The question is at which thickness of a film with (100) faces the surface energy of ZrNiSi2 (Pmn2_1) reaches 1.328 J/m², within 0.005 J/m². Calculations with PBE in VASP answer it. Calculations are available only at 3.9, 5.8, 7.7 and 9.7 Å, so the answer must be chosen from these settings.

At 3.9 Å, the starting point, the result is 1.458 J/m². The opening run, at the outermost setting, returned a value that is too high. The remaining candidates all lie on one side of it, so 5.8 Å follows, with a result of 1.407 J/m². The last step went the right way but not far enough, so the next run goes further, to 7.7 Å. It gives 1.337 J/m². As the previous step helped but did not suffice, the setting is moved on to 9.7 Å. The result is 1.325 J/m². This meets the target of 1.328 J/m² within the tolerance, and no further runs are needed.